Tuning the mean nearest-neighbour distance of Si3N4 (P6_3/m) by pressure

For Si3N4 (P6_3/m), which pressure gives a mean nearest-neighbour distance of 1.7449 Å, within 0.0010 Å? Each run is a PET-OMat-S calculation in UPET. Only the following settings are available: 0, 3, 6 and 9 GPa.

The search begins at 9 GPa, with a result of 1.7239 Å. Because pressure usually brings the atoms closer together and the current value is too low, the next setting to try is 6 GPa. This yields 1.7303 Å. Draw a straight line through the last two results. It meets the target at roughly −0.8 GPa. Next run: 0 GPa, giving 1.7442 Å. That meets the tolerance, and the search stops after three runs.